Finding which of the crystals of space group I4_1/amd reach a wanted formation energy

The question is which of 11 crystals of space group I4_1/amd has a formation energy within 0.10 eV/atom of -2.82 eV/atom. Calculations with PBEsol in GPAW are made for one candidate after another. The table below lists the volume per atom for each candidate. The values come from earlier calculations.

```
candidate,volume per atom (Å³)
YAsO4,13.07
ZrTiC2,11.37
TiNb,16.89
CoPtSi4,14.17
SrSi2,22.18
HfTiSe4,25.15
TiNbN2,9.92
Ge2Sn,26.66
AgAu2Sn2,21.80
BaGe2,27.33
TaBO4,8.86
```

For crystals of space group I4_1/amd, earlier results link volume per atom and formation energy. Those with a larger volume per atom mostly have a higher formation energy. This relation guides the choice.

1. The first calculation is for TiNb. It yields a formation energy of 0.03 eV/atom.
2. The result is above the target. The next candidate, TaBO4, has a smaller volume per atom of 8.86 Å³ and gives -2.78 eV/atom.

With -2.78 eV/atom, TaBO4 lies within the tolerance. This took two runs.